Among 8 crystals that contain tantalum, one with a product of resistivity and mean free path within 0.07 ×10⁻¹⁶ Ω m² of 7.47 ×10⁻¹⁶ Ω m² is sought. Calculations are performed with r2SCAN in VASP 6.6.1 for a single candidate at a time. All structures were first relaxed using PBEsol, and the present calculations were performed on these relaxed structures.

The Fermi velocity of each candidate is known from earlier calculations and is listed below.

\begin{tabular}{lr}
\hline
candidate & mean Fermi velocity (×10⁵ m/s) \\
\hline
TaVSi2 (P-6m2) & 3.42 \\
TiTaCN (P4/mmm) & 8.35 \\
TaVC2 (P-6m2) & 4.70 \\
TaNbSi2 (Heusler) & 4.96 \\
TaW (CsCl type) & 7.07 \\
ZrTaCN (P4/mmm) & 9.33 \\
TaAl2 (I4/mmm) & 5.30 \\
TaNbMo2 (Heusler) & 8.30 \\
\hline
\end{tabular}

For crystals that contain tantalum, earlier results indicate that the product of resistivity and mean free path is mostly smaller where the Fermi velocity is higher. This trend is used to choose the next candidate.

TaNbMo2 is calculated first. Its product of resistivity and mean free path is 6.65 ×10⁻¹⁶ Ω m². Since the result is too low, the search moves to a lower Fermi velocity. The candidate TaW, whose Fermi velocity is 7.07 ×10⁵ m/s, gives 6.10 ×10⁻¹⁶ Ω m². Against the expected tendency, TaW gives a value further from the target. This shows that the Fermi velocity alone does not determine the outcome, and the search proceeds. As the result falls short of the target, the next candidate should have a lower Fermi velocity. TaNbSi2, at 4.96 ×10⁵ m/s, is chosen and yields 7.41 ×10⁻¹⁶ Ω m². The search among the crystals is therefore complete, with this crystal meeting the target of 7.47 ×10⁻¹⁶ Ω m².